### Finding the biaxial strain in the (010) plane at which AuPdSn8 (C222) reaches a given volume per atom

The question is at which biaxial strain in the (010) plane the volume per atom of AuPdSn8 (C222) reaches 24.047 Å³, within 0.040 Å³. I answered it with PBEsol calculations in GPAW 26.7.0. The setup allows runs at -1.6, -0.8, 0, +0.8 and +1.6 % and at no other settings.

Run one, at +1.6 %: 24.474 Å³. The value so far is too high. Since stretching a crystal usually gives it more volume, the next run was +0.8 %, which gave 24.257 Å³. From a straight line through the last two points, the target falls at about +0.03 %. At 0 %, the nearest setting, the result is 24.057 Å³. The result is within the tolerance. The search is finished after three runs.